Adjusting thickness of a film with (11-20) faces to reach a chosen minimum direct gap in Cs2PtI3Cl3 (R3m)

For Cs2PtI3Cl3 (R3m), the minimum direct gap depends on the thickness of a film with (11-20) faces. Runs with PBE in Quantum ESPRESSO find the thickness of a film with (11-20) faces that gives 1.636 eV, within 0.020 eV. The choice of setting is limited to 4, 8, 12.1 and 16.1 Å.

Start at 8 Å. The run gives 1.428 eV.

The result lies below the target. A second run at 16.1 Å is needed to find the direction. It gives 1.207 eV.

The last step went the wrong way. The next run is at 4 Å, on the other side. It gives 1.631 eV.

This is within the tolerance. The search ends.